At which pressure does the minimum direct gap of Ba2MgWO6 (Fm-3m) reach 4.794 eV, within 0.004 eV? Calculations with HSE06@PBE in GPAW answer this. Geometries were taken from a prior relaxation with PBEsol. The available settings are limited to 0, 2.5, 5 and 10 GPa.

A first calculation at 0 GPa yields 4.770 eV.

An end-of-range setting was used first. Its value was too low, and only one direction was left open. The next run, at 5 GPa, gave 4.816 eV.

By a straight line through the two latest values, the target lies at about 2.6 GPa. At 2.5 GPa, the nearest setting, the result is 4.794 eV.

This is within the tolerance. The search ends after three runs.